### A target effective electron mass among crystals of space group P4/nmm

We seek a crystal among 12 crystals of space group P4/nmm with an effective electron mass of 0.58 mₑ, within 0.02 mₑ. The effective electron mass is computed for one candidate at a time. The calculations use PBE in GPAW.

The minimum direct gaps below are taken from earlier calculations, one per candidate.

| candidate | minimum direct gap (eV) |
|---|---|
| KMgBi | 0.46 |
| SrAgSeCl | 1.07 |
| KMgAs | 1.18 |
| BaClF | 5.45 |
| NaCuTe | 0.62 |
| CaClF | 5.68 |
| CsNaTe | 1.42 |
| SrAgSeBr | 0.71 |
| KMgP | 1.73 |
| NaLiTe | 2.26 |
| LiMgP | 1.77 |
| SrAgHSe | 1.13 |

The choice rests on earlier results for crystals of space group P4/nmm. There, a larger minimum direct gap mostly comes with a larger effective electron mass. We start with LiMgP. The result is 0.43 mₑ. The result lies below the target. So we move to a larger minimum direct gap. NaLiTe, with 2.26 eV, gives 0.20 mₑ. NaLiTe breaks the rule of thumb. Its result moved away from the target. The minimum direct gap does not settle the matter alone. We keep searching. Since the value lies below the target, we choose CaClF for its larger minimum direct gap, 5.68 eV. Its result is 0.72 mₑ. The value is too high. We choose BaClF, whose minimum direct gap is smaller, at 5.45 eV. It returns 0.57 mₑ. This crystal is the one we were looking for. The search ends.